Worked exercise: using PBEsol in GPAW, determine the pressure for which the maximum zone-centre phonon frequency without LO shift of Si7Ge (Amm2) equals 499.37 cm⁻¹ to within 2.00 cm⁻¹. The calculations can be carried out only at the following settings: 0, 1.5, 3, 4.5 and 6 GPa.

The opening run is made at 3 GPa, and it returns 516.97 cm⁻¹. Since the result is too high and its trend is not yet known, a second calculation is carried out at 1.5 GPa, giving 508.89 cm⁻¹. The straight line through the last pair of points crosses the target at about -0.3 GPa, so the next run is at 0 GPa, the nearest setting. It yields 500.41 cm⁻¹. That result is close enough to the target of 499.37 cm⁻¹, and the search ends after three runs.